This search looks among 11 gallium-doped crystals for one with a maximum gap near the Fermi level of 2.5 eV, within 0.1 eV. Candidates are calculated one by one with r2SCAN in the unnamed plane-wave code. For each candidate, earlier calculations provide the distance to the site's neighbours. These values are given in the table.

| candidate | crystal structure | defect | mean distance to neighbours (Å) |
|---|---|---|---|
| Ca2Sn3O8 | C2/m | Ga-doped, cell of 26 atoms | 1.9994 |
| CaGe2O5 | Pbam | Ga-doped, cell of 32 atoms | 1.9164 |
| CuBC4N4 | P-43m | Ga-doped, cell of 40 atoms | 1.8674 |
| Ge3Sn | P3m1 | Ga-doped, cell of 36 atoms | 2.4910 |
| Si4Ge5Sn | I-4m2 | Ga-doped, cell of 30 atoms | 2.4412 |
| Rb4Ni3Pd3S8 | C2 | Ga-doped, cell of 36 atoms | 2.3393 |
| ZnSnAs2 | I-42d | Ga-doped, cell of 32 atoms | 2.4738 |
| MgZn5O6 | P3m1 | Ga-doped, cell of 36 atoms | 1.8801 |
| ZnCdTeSe | Cm | Ga-doped, cell of 24 atoms | 2.6607 |
| ScIn3S6 | R3 | Ga-doped, cell of 40 atoms | 2.5326 |
| ZnSiN2 | I-42d | Ga-doped, cell of 40 atoms | 2.0024 |

We choose candidates using a trend in earlier results for gallium-doped crystals. In these, the maximum gap near the Fermi level is mostly smaller when the distance to the site's neighbours is larger. The search begins with Ga-doped MgZn5O6. Its maximum gap near the Fermi level is 1.2 eV. The result is below the target. The next choice is Ga-doped CuBC4N4, with a smaller distance to the site's neighbours of 1.8674 Å. It gives 2.5 eV. This is the crystal we were looking for. No more candidates are needed.